This search targets a longitudinal speed of sound of 7.0 km/s, within 0.1 km/s, for LiNbO3 (R3c), varying the pressure. All runs use PBEsol in VASP 6.6.1. Runs can be performed at 0, 4, 8 and 16 GPa, and at no other setting.

Run 1 is made at 0 GPa and gives 6.6 km/s. The first run used the extreme setting at one end of the available range, and its value was already too low. Only settings on one side of it could therefore raise the value, and the next run used 8 GPa, which gave 7.2 km/s. The linear estimate from the last two runs is about 5.3 GPa. The run is made at 4 GPa, the nearest available setting, and gives 7.0 km/s. This is within the tolerance, and the search was stopped after three runs.